The in-plane stress of Na3IO (Pm-3m) is to reach -1.889 GPa, within 0.200 GPa, by choice of the biaxial strain in the (001) plane. Runs use SevenNet-0 in SevenNet. No settings other than -2.4, -1.2, +1.2 and +2.4 % are available for runs.

At +1.2 % the result is 0.750 GPa.

The current value is too high. It is known that more stretching needs more tensile stress. The next setting is therefore -1.2 %, giving -0.869 GPa.

The last two runs, joined by a straight line, put the target at about -2.7 %. The run at -2.4 %, nearest available, gives -1.873 GPa.

That is close enough to the target, so the search stops here.